This search looks for the pressure that brings the melting point of Ta (bcc) to 3244.68 K, within 40.00 K, using PBEsol in VASP 6.6.1. A machine-learned potential gave a first melting point, which was then corrected to PBEsol. Possible settings: 0, 4, 8 and 12 GPa only.

The first run, at 12 GPa, gives 3768.96 K.

The first run used an extreme setting and gave a value that is too high, so only settings on one side remain. Next is 4 GPa, which gives 3269.92 K.

This is within the tolerance, so the search ends.